Ti2BrN2Cl (Pmm2): the maximum zone-centre phonon frequency without LO shift as a function of the biaxial strain in the (001) plane

This search looks for the biaxial strain in the (001) plane at which the maximum zone-centre phonon frequency without LO shift of Ti2BrN2Cl (Pmm2) equals 548.93 cm⁻¹, with a tolerance of 4.00 cm⁻¹. The calculations are done with MACE-MPA-0+D3(BJ) in MACE 0.3.16. Results can be obtained at -1.5, -0.75, 0, +0.75 and +1.5 %, but not at intermediate settings.

The search begins at 0 %, which gives 587.92 cm⁻¹.
A second point is needed, as the first is too high and says nothing about the trend. At +0.75 % the value is 568.67 cm⁻¹.
A linear estimate from the last two results puts the target near +1.52 %. The closest setting available, +1.5 %, gives 549.97 cm⁻¹.
The search ends here, after three runs. The result is within the tolerance.